The aim is to find the biaxial strain in the (11-20) plane at which the volume per atom of HfSi2N4 (R3m) reaches 10.09 Å³, within 0.02 Å³. Calculations with MACE-MPA-0 in MACE answer this. Runs could be carried out at -3, -2, -1 and 0 % and at no other setting.

A first calculation is made at -2 %. It yields 10.20 Å³.

It is known that stretching a crystal usually gives it more volume. With the current value too high, this fixes the side on which the next setting lies. The run at -3 % gave 10.08 Å³. The target was 10.09 Å³, and this result lies within the tolerance. The search therefore ends.